We want the band gap of CaCN2 (R-3m) at 3.93 eV, within 0.01 eV. Calculations with r2SCAN in VASP 6.6.1 tell us which biaxial strain in the (0001) plane achieves this. We restrict the search to -0.8, 0, +0.8 and +1.6 %, since these are the only settings at which a run is possible.

Our first setting is 0 %. It gives 3.99 eV. Too high. With only one run we lack a direction, so we calculate at −0.8 % and find 4.06 eV.

A straight line through the last two runs reaches the target at about +0.69 %. The nearest available setting is +0.8 %, which gives 3.92 eV. With this value inside the tolerance, the search is complete after three runs.